At which strain along [0001] under uniaxial stress does the refractive index at 589 nm of Bi2TeSe2 (R-3m) come to 5.91, within 0.01? HSE06+D3 calculations in VASP were used to find out. Runs were restricted to 0, +1.2, +2.4 and +3.6 %.

The starting point was 0 %. The result was 5.94. The search started from an end setting, where the value was found to be too high. This left settings on one side only. +1.2 % followed and yielded 5.91. This was within the tolerance, and the search ended after two runs.